The question here is the strain along [11-20] under uniaxial stress at which the product of resistivity and mean free path of Zn (hcp) comes to 8.7 ×10⁻¹⁶ Ω m², within 0.1 ×10⁻¹⁶ Ω m². It is answered by calculations with PBEsol in the unnamed code. Calculations can be done at 0, +1.2, +2.4 and +3.6 % and at no other setting.

The first run, at 0 %, gives 9.4 ×10⁻¹⁶ Ω m². A value that is too high at the outermost setting leaves a single direction open. The search therefore continues with +1.2 % and obtains 8.9 ×10⁻¹⁶ Ω m².

The direction was right, but the step was too short. A run further on, at +2.4 %, gives 8.7 ×10⁻¹⁶ Ω m². This is within the tolerance, and the search ends.

The table below lists every run described above, in the order in which it was made.

| strain (%) | resistivity × mean free path (×10⁻¹⁶ Ω m²) |
|---|---|
| 0 | 9.4 |
| 1.2 | 8.9 |
| 2.4 | 8.7 |